Using r2SCAN in the unnamed code, we determine at which share of Se replaced by Te the density of MgSe (rock salt) comes to 4.516 g/cm³, within 0.030 g/cm³. Keep in mind that runs exist only for 0, 25, 50, 75 and 100 %, so the answer must be one of these settings.

The search starts at 100 %, and the value there is 4.792 g/cm³.
The search began at one boundary of the settings, where the value proved too high. Moving to the only side left, it tries 75 % and finds 4.649 g/cm³.
Drawing a straight line through the last two points gives about 52 % for the target. The nearest setting we can use is 50 %. It gives 4.502 g/cm³.
The value is within the tolerance, which completes the search after three runs.